This section searches 10 crystals of space group P-43m for a crystal with a Debye temperature of 216 K, to within 9 K. Each candidate in turn is calculated in UPET with PET-OMat-S+D3(BJ).

The table below lists the mean atomic mass of each candidate, which is already known.

| candidate | mean atomic mass (u) |
|---|---|
| Zn4Te3Se | 90 |
| Hg4TeSe3 | 146 |
| GaAl3As4 | 56 |
| Zn4TeSe3 | 78 |
| SiSn3C4 | 54 |
| Hg4Te3Se | 158 |
| Mg3PbSe4 | 74 |
| In4Sb3P | 107 |
| Cd4Te3Se | 114 |
| GaIn3Sb4 | 113 |

Among crystals of space group P-43m, a higher mean atomic mass has mostly gone together with a lower Debye temperature in earlier results, and the search makes use of this.

We begin with SiSn3C4, which gives 545 K. The result lies above the target. The next candidate therefore has a higher mean atomic mass, namely Hg4TeSe3 at 146 u, and gives 141 K. With the last value too low, Cd4Te3Se is taken next, as its mean atomic mass (114 u) is lower. The calculation yields 151 K. Below the target as it is, this result calls for a crystal with a lower mean atomic mass. The choice falls on Zn4Te3Se, with 90 u, which gives 217 K. The crystal sought is therefore this one, found within the tolerance of the target after four runs.